Search for the biaxial strain in the (001) plane that gives BaTe2 (I4/mcm) the wanted mean nearest-neighbour distance

Calculations with PBEsol (VASP) were used to establish which biaxial strain in the (001) plane brings the mean nearest-neighbour distance of BaTe2 (I4/mcm) to 3.0419 Å, with a tolerance of 0.0007 Å. Runs are restricted to -1, 0, +1 and +2 %.

Starting at 0 %, the calculation yields 3.0462 Å. Given that stretching a crystal usually moves its atoms apart, and that the value so far is too high, the next setting is -1 %. It gives 3.0421 Å. This lies within the tolerance, so the search ends here.